Search for a target maximum gap near the Fermi level among point defects in crystals that contain carbon

For 8 point defects in crystals that contain carbon, the question is which one reaches a maximum gap near the Fermi level of 0.687 eV within 0.030 eV. One candidate after another is calculated with PBE, using VASP 6.6.1.

Known from earlier calculations, the distance to the site's neighbours of the candidates is as follows.

| candidate | crystal structure | defect | mean distance to neighbours (Å) |
|---|---|---|---|
| SiC | P6_3mc | P-doped, cell of 48 atoms | 1.84 |
| Si3Sn2C5 | P3m1 | N-doped, cell of 30 atoms | 2.00 |
| CaBe2CS | P3m1 | As-doped, +1.2% biaxial strain in the (0001) plane, cell of 30 atoms | 2.27 |
| Al2CS | R3m | As-doped, −2% biaxial strain in the (0001) plane, cell of 28 atoms | 2.36 |
| ZrSiC2 | P3m1 | Ga-doped, cell of 36 atoms | 2.12 |
| Si3SnC4 | R3m | Ge-doped, cell of 32 atoms | 1.97 |
| Si4SnC5 | P3m1 | 25% Ga | 2.04 |
| Mg2Se3C2O3 | C2 | N-doped, cell of 30 atoms | 1.25 |

Guided by earlier results for point defects in crystals that contain carbon, in which a larger distance to the site's neighbours mostly came with a smaller maximum gap near the Fermi level, the search picks its candidates accordingly. As a starting point, N-doped Mg2Se3C2O3 is calculated, giving a maximum gap near the Fermi level of 1.405 eV. This is too high, so a crystal with a larger distance to the site's neighbours comes next: Ge-doped Si3SnC4, whose distance to the site's neighbours is 1.97 Å. It gives 0.682 eV. In total two runs were needed to find the crystal that was looked for.